Search among crystals of two elements for a crystal with a given density of states near the Fermi level

This search looked for a crystal among 12 crystals of two elements whose density of states near the Fermi level was 0.54 states/eV per atom to within 0.02 states/eV per atom. Each candidate was calculated separately with PBEsol in CP2K 2026.2. These calculations started from structures that had already been relaxed with LDA. For each candidate, the mean atomic mass was known beforehand:

| candidate | mean atomic mass (u) |
|---|---|
| W2B (I4/mcm) | 126 |
| AlRu (P2_13) | 64 |
| TiSi (Pnma) | 38 |
| Mo2B (I4/mcm) | 68 |
| AuSn4 (Ccce) | 134 |
| IrMo (WC type) | 144 |
| Pd3Ir (P-3m1) | 128 |
| TiSi (Cmmm) | 38 |
| TaSi2 (P6_222) | 79 |
| NbSi2 (P6_222) | 50 |
| Al5In2 (C2/m) | 52 |
| WMo2 (Cmmm) | 125 |

The choice was guided by earlier results for crystals of two elements: in most of them, a higher mean atomic mass came with a higher density of states near the Fermi level.

WMo2 was calculated first and gave 0.51 states/eV per atom. The result was below the target, so the next candidate had a higher mean atomic mass. This was Pd3Ir (128 u), which gave 1.62 states/eV per atom. Being too high, the value called for a crystal with a lower mean atomic mass. W2B, at 126 u, was chosen and gave 0.56 states/eV per atom. Its result lay close enough to the target of 0.54 states/eV per atom, so this was the crystal that was looked for.